# Pressure required for a target minimum optical phonon frequency in ZrHfSi2O8 (I-4m2)

The target is a minimum optical phonon frequency of 121.97 cm⁻¹ for ZrHfSi2O8 (I-4m2), within 3.00 cm⁻¹, and the setting to be found is the pressure. All runs use PBEsol in the unnamed code. The available settings are limited to 0, 3, 6 and 12 GPa, and no runs are possible between or beyond them.

Starting at 0 GPa, the calculation gives 132.35 cm⁻¹. The starting setting sat at the edge of what is available, and the value it produced is too high. That leaves only settings on one side. Running 6 GPa next gives 107.96 cm⁻¹.

A linear estimate from the last two runs puts the target at about 2.6 GPa. We run the nearest available setting, 3 GPa, and get 120.80 cm⁻¹. With this result inside the tolerance, the search for 121.97 cm⁻¹ is complete after three runs.